Using HISS in the unnamed plane-wave code, the electron affinity is calculated candidate by candidate until one of the 11 films with (010) faces comes within 0.100 eV of 2.993 eV. All structures were first relaxed with HSE06, and these relaxed structures were used here. Each candidate's band gap comes from earlier calculations and is shown in the following table.

```
candidate        crystal structure    film  band gap (eV)
SrCa4O5(010)                  C2/m   3.4 Å           3.94
SrS3(010)                     Aea2   8.1 Å           3.05
Ba2ZnAsN(010)               P2_1/m   6.2 Å           0.87
Pb7Se2S5(010)                 C2/m   8.5 Å           1.21
Ga2In2Te5S(010)                 Cm   4.2 Å           2.28
Sc2TeS2(010)                  Immm   7.6 Å           2.40
Ag2GeTeS2(010)                Imm2   5.9 Å           1.61
CdSiN2(010)                 Pna2_1  10.0 Å           3.28
CaO2(010)                     C2/c   5.3 Å           3.36
Mg2CdSeS2(010)              Cmc2_1   3.6 Å           4.40
Ba3MoO6(010)                  C2/m   6.0 Å           4.14
```

Within films with (010) faces, earlier results point to a smaller electron affinity for those with a larger band gap, in most cases. This serves as a guide in the search.

1. A first calculation for CaO2(010) yields an electron affinity of 1.058 eV.
2. The result falls short of the target. Moving to a smaller band gap, the next candidate is Pb7Se2S5(010) (1.21 eV), which gives 3.707 eV.
3. A straight line through the last two results puts the target at a band gap of about 1.79 eV. Of the remaining candidates, Ag2GeTeS2(010) comes nearest (1.61 eV), and it gives 4.230 eV.
4. Contrary to the rule of thumb, Ag2GeTeS2(010) took the value further from the target. Clearly band gap does not decide everything, and the search continues. Since the value is above the target, a candidate with a larger band gap is chosen: SrS3(010), at 3.05 eV. Its result is 2.966 eV.

This crystal is the one that was looked for, found after four runs.